Picking out a crystal with the right formation energy from crystals that contain aluminium

We have 13 crystals that contain aluminium, and we want to find one with a formation energy of -0.50 eV/atom, within 0.02 eV/atom. The formation energy is calculated with MS2 in GPAW, one candidate at a time.

Before we begin, it helps to look at the mean nearest-neighbour distance of each candidate. The values come from earlier calculations and are shown below.

```
candidate              mean nearest-neighbour distance (Å)
GaAlSb2 (P3m1)                                       2.653
AlGaAg2S4 (I-4)                                      2.340
AlGaCdTe4 (I-4)                                      2.656
AlSb (zinc blende)                                   2.669
AlGaAg2Se4 (I-4)                                     2.463
LiAlSi (half-Heusler)                                2.557
AlGeP (P3m1)                                         2.378
TiAl2W (Cmmm)                                        2.741
Al3GaP4 (P-43m)                                      2.371
Al2GaP3 (I-4m2)                                      2.370
Zr3Al3NiCu2 (P-62m)                                  2.566
ScAl2InN4 (P4mm)                                     2.016
AlNi (CsCl type)                                     2.480
```

When we choose among the candidates, a pattern from earlier results helps. In crystals that contain aluminium, those with a larger mean nearest-neighbour distance mostly also have a higher formation energy.

1. The first candidate is AlSb. Its formation energy comes out as -0.24 eV/atom.
2. Since the value exceeds the target, the next candidate should have a smaller mean nearest-neighbour distance. The calculation for AlGaAg2Se4, whose mean nearest-neighbour distance is 2.463 Å, gives -0.51 eV/atom.

That is within the tolerance, which means we have found the crystal we wanted.